Goal: a mean nearest-neighbour distance of 2.17 Å, within 0.02 Å, among 14 crystals of space group P3. Candidates are run singly with r2SCAN in the unnamed code.

Candidates and their mean atomic mass, known beforehand:

| candidate | mean atomic mass (u) |
|---|---|
| Ba2Al3GaO8 | 39.52 |
| Ti3Ir3SiGe2 | 99.29 |
| K4TaSbO6 | 46.26 |
| Si3GeO8 | 23.74 |
| Ta3Nb2VN6 | 71.97 |
| Ba2Al3FeO8 | 38.53 |
| Ba2AlGa3O8 | 45.63 |
| Na3S2O | 24.85 |
| Sc3Al3Ga3In2BN12 | 34.73 |
| Sc3Al3Ga2B4N12 | 23.61 |
| Ba2Al3InO8 | 42.74 |
| Na6SO5 | 20.83 |
| K4NbSbO6 | 38.92 |
| Ba2Sc3GaO8 | 43.37 |

In earlier results for crystals of space group P3, the mean atomic mass and the mean nearest-neighbour distance mostly rise together. A candidate with a higher mean atomic mass is therefore expected to have a larger mean nearest-neighbour distance.

Candidate one, Ba2Sc3GaO8, yields 2.04 Å. The result is below target. Next is K4TaSbO6, with a higher mean atomic mass of 46.26 u, giving 2.18 Å. The target is met by K4TaSbO6: 2.18 Å.